I have 8 sheets that contain zinc to choose from, and I want one with an ionisation energy of 5.97 eV within 0.10 eV. I compute the ionisation energy for one candidate at a time, with PBEsol in GPAW 26.7.0. Earlier calculations already provide the band gap of each candidate. I list these values here.

| candidate | band gap (eV) |
|---|---|
| ZnPbCl6 | 1.799 |
| Zn3CoBr8 | 0.299 |
| ZnBiSbTe4 | 0.351 |
| ZnGa2S4 | 1.132 |
| MgZnBr4 | 3.548 |
| ZnCdF4 | 3.977 |
| MgZnCl4 | 4.616 |
| Zn3NiBr8 | 0.953 |

To choose the next candidate, I relied on earlier results for sheets that contain zinc: in these, a larger band gap mostly comes with a higher ionisation energy.

The first calculation, for ZnPbCl6, gives 7.93 eV. Since the result is too high, I moved to Zn3CoBr8, whose band gap is smaller at 0.299 eV. The result is 6.00 eV. That result, 6.00 eV for Zn3CoBr8, is close enough to 5.97 eV, and the search ends here after two runs.